Question: at which biaxial strain in the (0001) plane does the volume per atom of V2O3 (R-3m) reach 18.166 Å³, within 0.010 Å³? Calculations with PBEsol in GPAW answer it. Runs can be made only at -1.6, -0.8, 0, +0.8 and +1.6 %. Settings in between cannot be run.

Start at 0 %. Result: 18.220 Å³. Too high. A single run cannot tell which way to go. The next run is at +0.8 %: 18.165 Å³. The tolerance is met. The search stops here.